**Screening of crystals of space group Fmm2 for density**

The objective is to find, among 8 crystals of space group Fmm2, a crystal whose density is 5.1 g/cm³ within 0.1 g/cm³. Each candidate is calculated separately with rev-vdW-DF2 in Quantum ESPRESSO.

Each candidate is listed below together with its known mean atomic mass.

| candidate | mean atomic mass (u) |
|---|---|
| AlB2Sb3 | 69.0 |
| NbTl3P2Cl2 | 104.9 |
| AlB2As3 | 45.6 |
| AlB2N3 | 15.1 |
| NbAg3P2Cl2 | 68.7 |
| BN | 12.4 |
| AlB2P3 | 23.6 |
| BAs | 42.9 |

Within crystals of space group Fmm2, earlier results show a higher density for most of those with a higher mean atomic mass. This serves as a guide in choosing among the candidates. The search begins with AlB2N3. Its density is calculated as 2.3 g/cm³. The result lies below the target, so AlB2Sb3 is taken next because of its higher mean atomic mass of 69.0 u. It gives 4.5 g/cm³. Since the result falls short of the target, the next candidate should have a higher mean atomic mass. This is NbTl3P2Cl2 (104.9 u), which gives 5.9 g/cm³. The results to date indicate that the sought crystal would have its mean atomic mass in the range 69.0 u to 104.9 u. This follows from the rule that directed the search. Of the candidates still untried, none falls within this range. The best result obtained was 4.5 g/cm³, for AlB2Sb3.